The search seeks, among 9 crystals of two elements, one with an elastic constant C11 of 356.3 GPa to within 9.0 GPa, calculating each candidate in turn with PET-OMat-S in UPET. Earlier calculations provide the mean nearest-neighbour distance for every candidate, as shown below.

```
candidate         mean nearest-neighbour distance (Å)
HfAu3 (R-3m)                                    2.862
Au5Pt3 (P4mm)                                   2.849
Hf8N5 (P-4m2)                                   2.216
Hf3N4 (Fd-3m)                                   2.116
Fe3Co2 (I4/mmm)                                 2.461
Ni6Pt (R-3m)                                    2.482
ZnNi (CsCl type)                                2.499
ScCd2 (I4_1/amd)                                3.081
TaBe12 (I4/mmm)                                 2.162
```

The choice is guided by earlier results for crystals of two elements, in which the elastic constant C11 is mostly lower where the mean nearest-neighbour distance is larger.

1. For TaBe12, the first candidate, the elastic constant C11 comes out as 367.3 GPa.
2. Too high, so the search turns to a larger mean nearest-neighbour distance, choosing Hf8N5 (2.216 Å), which gives 361.4 GPa.

This crystal meets the criterion, and the search concludes after two runs.